## Search for the share of Ga replaced by B that gives AlGa3In2As6 (Cm) a target formation energy

Target: a formation energy of −0.27 eV/atom for AlGa3In2As6 (Cm), within 0.02 eV/atom, reached by adjusting the share of Ga replaced by B. Each run is a PET-MAD-S 1.6 calculation in UPET. Runs can be performed at the following settings only: 0, 33.3, 66.7 and 100 %.

A first run at 66.7 % gives −0.16 eV/atom. This lies above the target. For a second point, the run at 33.3 % gives −0.28 eV/atom. This result lies within the tolerance, so no further runs are needed. Total: two runs. For exactly −0.27 eV/atom, interpolation gives about 36.1 %.